The question here is which of 10 crystals of space group Cm has a band gap of 1.531 eV, within 0.080 eV. The band gap is calculated with SCAN in VASP, one candidate at a time. These values were computed on structures that had already been relaxed with PBE.

The table below gives the known mean atomic mass of each candidate.

| candidate | mean atomic mass (u) |
|---|---|
| Al3BSb4 | 72.35 |
| AlGaIn2O6 | 42.23 |
| NbVO5 | 31.98 |
| Ga5Sb2As3 | 81.69 |
| YAl3PN3 | 30.36 |
| Si2Ge | 42.93 |
| Si2Pb | 87.79 |
| Si2Sn | 58.29 |
| YAl3P3N | 34.60 |
| MnFePt | 101.95 |

What helps here is that, for crystals of space group Cm, earlier results show a higher mean atomic mass mostly going with a smaller band gap. I picked candidates on that basis.

I started with YAl3PN3, which gave 1.631 eV.

Too high, so the search moved to a higher mean atomic mass. The next candidate, NbVO5 with 31.98 u, gave 2.063 eV.

Against the rule of thumb, NbVO5 took the result further from the target. So the mean atomic mass is only part of the picture, and the search continues. Since the result is above the target, I moved to a higher mean atomic mass and took Si2Ge (42.93 u), which gave 0.749 eV.

A linear estimate from the last two results points to a mean atomic mass of about 36.41 u. I took YAl3P3N, the nearest of those left with 34.60 u, and got 1.523 eV.

That matches the target of 1.531 eV within the tolerance, so this is the crystal I was looking for. It took four runs to find it.